# Which shear strain between [1-100] and [11-20] gives Ga5InP6 (P3m1) the minimum direct gap we want

What shear strain between [1-100] and [11-20] puts the minimum direct gap of Ga5InP6 (P3m1) at 1.02 eV? Within 0.01 eV is good enough. We try settings one by one with r2SCAN in VASP. Runs are possible at 0, +1.8, +3.6 and +5.4 %. That's the full list.

Start with +1.8 %. It comes out at 1.19 eV. We're above the target. Which way to move? One run can't say. So we try 0 %, and get 1.27 eV. The straight line through the last two results reaches the target near +5.6 %. So next is +5.4 %, the closest we have. That gives 1.02 eV. Close enough to 1.02 eV. We can stop.